Sought is the one among 8 films that contain zirconium whose surface energy equals 1.16 J/m² within 0.05 J/m². Each candidate is calculated in turn with PBE using SIESTA 5.4.2.

Earlier calculations give the following values of mean nearest-neighbour distance for the candidates.

```
candidate       crystal structure    film  mean nearest-neighbour distance (Å)
ZrPtGe2(010)               Pmn2_1  12.5 Å                               2.6447
ZrHf(10-10)                  R-3m   6.3 Å                               3.0062
ZrO2(101)                P4_2/nmc   5.9 Å                               2.0758
Sr2ZrHfO6(001)             P2_1/c  11.7 Å                               2.1243
Zr3N2(0001)                  R-3c   5.2 Å                               2.1153
ZrTiO4(001)                  P2/c   5.1 Å                               1.8961
ZrCo2Si2(100)              I4/mmm   7.4 Å                               2.3552
Zr2TiN3(001)               I4/mmm  20.3 Å                               2.1860
```

Among films that contain zirconium, a larger mean nearest-neighbour distance has mostly gone with a higher surface energy in earlier results, and the search uses this as a guide.

The search begins with ZrTiO4(001), which gives 1.02 J/m². Since the result is too low, the next candidate has a larger mean nearest-neighbour distance. ZrO2(101), with 2.0758 Å, gives 1.09 J/m². From a linear estimate through the last two results, the target lies near a mean nearest-neighbour distance of 2.2555 Å. The closest remaining candidate is Zr2TiN3(001), at 2.1860 Å, which gives 1.19 J/m². Since the result falls within the tolerance of the target, this crystal is the answer and the search ends.